Target: a Debye temperature of 142 K for ZnSe (wurtzite), within 6 K. The setting varied is share of Zn replaced by Hg, and each run is carried out with PBEsol in the unnamed plane-wave code. The permitted settings are fixed at 0, 25, 50, 75 and 100 %, and no other values can be requested.

We start at 0 %, which gives 271 K. The first run used a setting at the end of the available range, and its result was too high. Only settings on one side therefore remain, and the next to try is 25 %, which gives 224 K. A straight line through the last two runs reaches the target at about 69 %. The nearest available setting is 75 %, which gives 163 K. A linear estimate from the last two results puts the target at roughly 92 %, so the next run is at 100 %. It gives 144 K. That is within the tolerance of the target value, and no further runs are needed.